**Selecting crystals of two elements by their maximum zone-centre phonon frequency without LO shift**

Among 12 crystals of two elements, we searched for one with a maximum zone-centre phonon frequency without LO shift of 448.3 cm⁻¹ to within 10.0 cm⁻¹. Each candidate was calculated in turn with PBEsol as implemented in CP2K. The following table lists the mean atomic mass, which is known for every candidate.

```
candidate           mean atomic mass (u)
SiSn (P3m1)                        73.40
Ag2H (CdI2 type)                   72.25
Si5Ge (I-4m2)                      35.51
ZrO2 (fluorite)                    41.07
Si3Ge (P3m1)                       39.22
PtRu3 (Cu3Au type)                124.57
TaW2 (Fmmm)                       182.88
GaSb (zinc blende)                 95.74
GeSn (zinc blende)                 95.67
SnSb (rock salt)                  120.23
PdTe2 (CdI2 type)                 120.54
Ga2S3 (R-3c)                       47.13
```

Among crystals of two elements, a higher mean atomic mass mostly goes with a lower maximum zone-centre phonon frequency without LO shift, according to earlier results. We use this to guide the search. The first candidate was ZrO2, with a maximum zone-centre phonon frequency without LO shift of 580.6 cm⁻¹. The value was too high. The next candidate, Ag2H, has a higher mean atomic mass of 72.25 u, and it gave 452.7 cm⁻¹. It is therefore the crystal that was looked for. The search required two runs.